The task is to find, among 10 crystals of space group P4/mmm, a crystal whose mean nearest-neighbour distance is 2.1906 Å to within 0.0200 Å. Each candidate is calculated separately using SevenNet 0.13.0 with SevenNet-l3i5.

The candidates are listed below with their known values of mean atomic mass.

```
candidate	mean atomic mass (u)
GaPb2SbO6	70.19
RbKHg2F6	63.97
NaScTi2O6	25.97
TaAlPb2O6	71.83
BaMnCu2	79.84
HfCrN2	64.62
CoPt	127.01
NaAuO	78.65
GeSnTe2	111.63
BaRu2PbO6	64.27
```

Among crystals of space group P4/mmm, earlier results show that a higher mean atomic mass mostly goes with a larger mean nearest-neighbour distance. I let this guide which candidate to try. Starting with CoPt, I get 2.6674 Å for the mean nearest-neighbour distance. Above target, so the next candidate is NaAuO, with a lower mean atomic mass of 78.65 u. It gives 2.1885 Å. This crystal meets the target of 2.1906 Å, and I stopped the search here.